# Screening crystals that contain selenium for a target band gap

The task is to find, among 13 crystals that contain selenium, a crystal whose band gap is 0.76 eV within 0.08 eV. Each candidate is calculated in turn with PBEsol, using GPAW. It should be borne in mind that the atomic positions and cell shapes come from a prior relaxation with PBE.

For every candidate the mean atomic mass is known beforehand, as listed here.

| candidate | structure | mean atomic mass (u) |
|---|---|---|
| WSe3 | P4/nmm | 105.2 |
| Sn3Te2Se | P-3m1 | 115.1 |
| K8Te3Se | Pm-3m | 64.5 |
| VCu3Se3S | R3m | 63.8 |
| CrAuSe2 | P-3m1 | 101.7 |
| HfV2MoSe8 | Cmmm | 84.0 |
| K8SeS3 | Pm-3m | 40.7 |
| Sb8Te3Se3 | C2/m | 113.8 |
| ZrHfSe4 | P2_1/m | 97.6 |
| MgCdSe2 | P6_3mc | 73.7 |
| TaNb2VSe8 | Cmmm | 87.5 |
| Mg2Cd2HgSe5 | P3m1 | 86.9 |
| Bi2Sb2Te5Se | Pm | 137.8 |

Previous results for crystals that contain selenium suggest that a higher mean atomic mass generally accompanies a smaller band gap. The choice of candidate is guided by this.

We begin with Sb8Te3Se3, and its band gap is found to be 0.00 eV. That is too low, so we turn to a crystal with a lower mean atomic mass: TaNb2VSe8, whose mean atomic mass is 87.5 u. It gives 0.00 eV. Since the value is too low, we choose VCu3Se3S, with a lower mean atomic mass of 63.8 u, and obtain 0.76 eV. That matches the target of 0.76 eV, so this crystal is the one sought.